**Screening films with (100) faces that contain platinum for a wanted maximum atomic spin moment**

Goal: find, among 8 films with (100) faces that contain platinum, a crystal whose maximum atomic spin moment is 3.060 μB give or take 0.090 μB. Method: PBE, code: unnamed code, one crystal per run.

Earlier calculations give the density of states near the Fermi level for each candidate, as listed below.

| candidate | crystal structure | film | DOS within 0.2 eV of the Fermi level (states/eV per atom) |
|---|---|---|---|
| VCrPt4(100) | C2/m | 8.4 Å | 0.9 |
| Ni2PdPt(100) | – | 9 Å, Pd at the surface | 1.5 |
| Ni3Pt(100) | C2/m | 8.5 Å | 1.7 |
| Fe2Co3Pt(100) | – | 8 Å, Pt at the surface | 1.0 |
| Ni2PtRu(100) | – | 9 Å, Ru at the surface | 1.7 |
| Fe3Co2Pt(100) | P2/m | 6.3 Å | 0.6 |
| NiPt(100) | C2/m | 8.7 Å | 1.6 |
| Ni2CuPt(100) | – | 9 Å, Cu at the surface | 1.3 |

Among films with (100) faces that contain platinum, a higher density of states near the Fermi level mostly goes with a smaller maximum atomic spin moment, according to earlier results. This tells us where to look first.

For Ni3Pt(100), the first candidate, the maximum atomic spin moment is 0.806 μB.

The result is below the target. We move to a lower density of states near the Fermi level and pick VCrPt4(100) (0.9 states/eV per atom), which gives 3.062 μB.

That is within the tolerance, so this is the crystal we were looking for.